We set out to find which of 13 films that contain arsenic has an ionisation energy of 5.498 eV, within 0.030 eV, calculating the ionisation energy with PBEsol in VASP 6.6.1 for one candidate at a time. For each of the candidates, the mean nearest-neighbour distance is available from previous calculations, as shown below.

| candidate | crystal structure | film | mean nearest-neighbour distance (Å) |
|---|---|---|---|
| Ga5Sb2As2P(11-20) | R3m | 8.2 Å | 2.45 |
| Al4SbAs3(10-10) | – | 14 Å, Sb at the surface | 2.47 |
| Al3Ga2AsP4(11-20) | R3m | 3.9 Å | 2.30 |
| Ga2AsP(11-20) | R3m | 7.8 Å | 2.36 |
| GaAlAs2(100) | Pmn2_1 | 6.0 Å | 2.45 |
| GaIn2As3(010) | Imm2 | 12.6 Å | 2.52 |
| AlGaAsN(11-20) | P3m1 | 3.5 Å | 1.96 |
| MgCdAsCl(11-20) | P3m1 | 6.6 Å | 2.49 |
| In2AsP(110) | I-42d | 6.3 Å | 2.56 |
| GaIn4As3P2(11-20) | R3m | 6.3 Å | 2.53 |
| Ga3SbAsP(010) | Imm2 | 4.1 Å | 2.39 |
| Al6SbAsP4(010) | Cm | 11.9 Å | 2.38 |
| AlIn2As3(100) | I-4m2 | 4.2 Å | 2.51 |

Since earlier work on films that contain arsenic found that a larger mean nearest-neighbour distance usually accompanies a lower ionisation energy, the candidates were chosen with this in mind.

We began with MgCdAsCl(11-20) and obtained an ionisation energy of 5.070 eV.

This is too low, so we turned next to a crystal with a smaller mean nearest-neighbour distance, namely Al3Ga2AsP4(11-20), whose mean nearest-neighbour distance is 2.30 Å. It gave 5.760 eV.

Following a straight line through the previous two results, we looked for a mean nearest-neighbour distance near 2.37 Å. The best match left was Al6SbAsP4(010), with 2.38 Å, and it gave 5.091 eV.

The last two results, joined by a straight line, suggest a mean nearest-neighbour distance of about 2.33 Å. The nearest remaining candidate is Ga2AsP(11-20) (2.36 Å), for which we found 5.149 eV.

Taken together, the results so far and the rule that guided the search place the wanted crystal at a mean nearest-neighbour distance between 2.30 Å and 2.36 Å, yet none of the untried candidates falls in that range, so the search ends here without a match. The closest result was that of Al3Ga2AsP4(11-20), at 5.760 eV.